**Selecting a crystal with a set Young's modulus from crystals that contain bismuth**

Task: find which of 8 crystals that contain bismuth has a Young's modulus of 32 GPa, within 6 GPa. The Young's modulus is calculated for one candidate at a time with MACE-MPA-0 in MACE 0.3.16.

From earlier calculations, the candidates have the following values of volume per atom:

```json
[
  {"candidate": "LaCeAu2Bi2Sb2", "structure": "Pmm2", "volume per atom (Å³)": 26.9},
  {"candidate": "KNb2BiO6", "structure": "Fm-3m", "volume per atom (Å³)": 13.6},
  {"candidate": "GeBiSbTe4", "structure": "R3m", "volume per atom (Å³)": 31.3},
  {"candidate": "NaTa2BiO6", "structure": "Fm-3m", "volume per atom (Å³)": 13.1},
  {"candidate": "YScBi2O6", "structure": "R3", "volume per atom (Å³)": 15.2},
  {"candidate": "GaInBiP", "structure": "P3m1", "volume per atom (Å³)": 30.1},
  {"candidate": "Bi3SbPClO4", "structure": "Cm", "volume per atom (Å³)": 20.1},
  {"candidate": "BiAsO4", "structure": "Cmmm", "volume per atom (Å³)": 13.3}
]
```

Among crystals that contain bismuth, earlier results show that a larger volume per atom mostly goes with a lower Young's modulus. This guides the choice of candidates.

First, GeBiSbTe4 is calculated. Its Young's modulus is 24 GPa.

To raise the result, GaInBiP is tried, with a smaller volume per atom of 30.1 Å³. It gives 30 GPa.

The crystal therefore meets the target 32 GPa, which completes the search.